Finding the biaxial strain in the (001) plane at which CaHBr (P4/nmm) reaches a target band gap

The task is to bring the band gap of CaHBr (P4/nmm) to 4.54 eV, within 0.01 eV, by changing the biaxial strain in the (001) plane. Each run is an r2SCAN+D3(BJ) calculation in the unnamed code. The available settings are -1, 0, +1 and +2 %. Runs at any other setting are not possible.

Our first calculation is at 0 %. It yields 4.46 eV. This lies below the target. A second run at +2 % shows the direction. It gives 4.30 eV.

A linear estimate puts the target at about -1.0 %. We choose the nearest setting, -1 %. The run gives 4.55 eV. The result lies within the tolerance of the target value. We stop.